**Biaxial strain in the (001) plane as a means of setting the volume per atom of SrFe2P4O14 (P-1)**

We determine the biaxial strain in the (001) plane at which the volume per atom of SrFe2P4O14 (P-1) reaches 13.12 Å³ to within 0.04 Å³, using MACE-MPA-0 calculations in MACE. Runs are available exclusively at -3, -1.5, 0, +1.5 and +3 %, and no intermediate settings were examined.

Starting at 0 %, we obtain 12.89 Å³. The present value is too low. Because stretching a crystal usually gives it more volume, the appropriate next setting is +1.5 %, and this yields 13.11 Å³. With 13.11 Å³ at +1.5 %, the target is met after two runs.